This search determined the strain along [1-100] under uniaxial stress at which the minimum direct gap of MgCd2Se3 (P3m1) equalled 1.03 eV within 0.01 eV, using PBE in VASP. Structural relaxation had been carried out earlier with a different method, PBEsol. Only the settings 0, +1.5, +3 and +4.5 % were open to calculation.

The search began at 0 %, where the calculation gave 1.08 eV. At the outermost setting, the first run had returned a value above the target. The search continued on the one remaining side with +3 %, which gave 0.98 eV. A straight line through the last two runs reached the target at about +1.5 %. The nearest available setting, +1.5 %, gave 1.03 eV. The target of 1.03 eV was thereby met within the tolerance, and the search ended after three runs.

The runs were entered in the following table in the order in which they were performed.

| strain (%) | minimum direct gap (eV) |
|---|---|
| 0 | 1.08 |
| 3 | 0.98 |
| 1.5 | 1.03 |